At which pressure does the volume per atom of NaScHf2O6 (I-42m) reach 11.81 Å³, within 0.09 Å³? Calculations with CHGNet 0.3.0 in the chgnet package answer this. Runs could be performed at 0, 4, 8 and 16 GPa and at no other settings.

Starting at 0 GPa, the value obtained is 12.51 Å³. Here the value was too high, and pressure lowers the volume per atom. The next setting chosen on that basis was 4 GPa, giving 12.24 Å³. Drawing a straight line through the last two results puts the target near 10.4 GPa, so the next run is at 8 GPa, the closest setting available. It gives 12.00 Å³. Going further in the same direction, a run at 16 GPa gives 11.55 Å³. For the neighbouring settings 8 GPa and 16 GPa, the results fall on either side of 11.81 Å³ and both lie outside the tolerance. 8 GPa is the closer, with 12.00 Å³. A straight line between the two results meets the target at about 11.4 GPa.